For LaGa2BiO6 (P4/mmm), the question was at which pressure its lattice parameter a would equal 3.877 Å, within 0.003 Å. It was answered with PBE calculations run in VASP. The calculations could be set up only at the following settings: 0, 2.5, 5 and 10 GPa.

The first run, at 0 GPa, gave 3.912 Å.

The last value was too high. The next setting, 5 GPa, was taken from the side indicated by the fact that pressure usually shortens the lattice parameters, and the run gave 3.876 Å.

Since this lay within the tolerance, the search was complete.

Interpolated between the runs, the setting for exactly 3.877 Å was about 4.86 GPa.